## Required biaxial strain in the (0001) plane for a target strain normal to the plane in C (P6_3/mmc)

This memo tracks a search on C (P6_3/mmc). The biaxial strain in the (0001) plane is varied until the strain normal to the plane is 0.183 % within 0.020 %. All runs use rev-vdW-DF2 in Quantum ESPRESSO 7.5. We can run at -1, -0.5, +0.5 and +1 % and at no other setting.

Start at -0.5 %. Result: -0.098 %. The value is below target. To find the direction, we run at +1 %. Result: 0.172 %. That meets the target of 0.183 % within the tolerance. No further runs are needed.